Screening of crystals that contain arsenic for a target band gap

Among 12 crystals that contain arsenic, a crystal with a band gap of 1.18 eV, within 0.07 eV, was sought. The band gap was calculated for one candidate at a time with r2SCAN+D4 in the unnamed code.

The table below lists the formation energy of each candidate as known from earlier calculations.

```
candidate   structure  formation energy (eV/atom)
Cu3AsSe2S2       Cmm2                     -0.2450
Al2GaBiAs2       P3m1                     -0.2756
Ga7As6P           R3m                     -0.4539
RbAsF6            R-3                     -2.6723
Ga5AsP3N         Imm2                     -0.3978
Al2InSb2As         Cm                     -0.3106
AlGaAsP            Cm                     -0.5751
GaIn2Sb2As       P3m1                     -0.2439
In7As6P           R3m                     -0.3685
GaIn3As4         Pmm2                     -0.3772
Al6AsPN4         P3m1                     -0.9853
Ga2AsP            R3m                     -0.4772
```

Within crystals that contain arsenic, earlier results link a higher formation energy to a smaller band gap in most cases. The candidates were chosen on this basis.

For GaIn2Sb2As, the first candidate, the calculated band gap is 0.00 eV. Since the value falls short of the target, Ga2AsP was taken next because of its lower formation energy of -0.4772 eV/atom. The result is 1.53 eV. The linear estimate from the last two results is a formation energy of about -0.4238 eV/atom. The closest remaining candidate is Ga5AsP3N, with -0.3978 eV/atom, and it yields 0.90 eV. This is below the target, so a crystal with a lower formation energy was chosen next: Ga7As6P, whose formation energy is -0.4539 eV/atom. It gives 1.18 eV. This crystal meets the criterion, and the search stops here.